**AlCu (P-1): setting the volume per atom by way of the biaxial strain in the (010) plane**

The question here is at which biaxial strain in the (010) plane the volume per atom of AlCu (P-1) reaches 13.82 Å³, within 0.02 Å³, and we answer it with r2SCAN calculations in VASP. What we have to work with is a fixed set of settings, namely 0, +0.8, +1.6 and +2.4 %.

The first run is at +1.6 %, and it comes out at 13.97 Å³. What we have so far is too high. Physics helps here: stretching a crystal usually gives it more volume. Following that, the next setting is 0 %, and it gives 13.67 Å³. A straight line through the last two runs reaches the target at about +0.80 %. The nearest setting we can use is +0.8 %, and it gives 13.82 Å³. This lands close enough to 13.82 Å³, so we are done after three runs.